# Selection from crystals of four elements by formation energy

Which of 15 crystals of four elements has a formation energy of −0.3609 eV/atom, within 0.0900 eV/atom? The formation energy is calculated for one candidate at a time with PBE in Quantum ESPRESSO 7.5. From earlier calculations, the volume per atom values are as follows.

```
candidate    structure  volume per atom (Å³)
Ti2CrCN2         P-3m1                   9.5
Zr2Pt2SiGe3         Pm                  17.8
MgAl2SiO6        P-6m2                   9.9
CsLiNb2O6          R3m                  14.3
AlIn2As2P        I-4m2                  26.4
CdW6SiSe6          P-6                  20.0
SrZrAl2Ge2        Imm2                  21.4
GaMo4P2C         P-3m1                  14.1
BaSn2PbO6         Pmm2                  14.5
Zr2HfSiO8         Cmm2                  11.6
KNaNbSe2          P3m1                  26.9
YSc2Al3N6         C2/m                  11.0
AlInCu2O4        P-3m1                  12.2
SrLi3InTe4       P-43m                  34.5
Sn2BiSbO7         Imma                  13.9
```

The choice follows a trend seen in earlier results for crystals of four elements: where the volume per atom is larger, the formation energy is mostly higher.

1. For AlInCu2O4, the first candidate, the formation energy comes out as −1.4843 eV/atom.
2. The value is below the target, so SrZrAl2Ge2 comes next. Its volume per atom, 21.4 Å³, is larger, and its result is −0.3308 eV/atom.

The target value −0.3609 eV/atom is met by this crystal, and the search stops.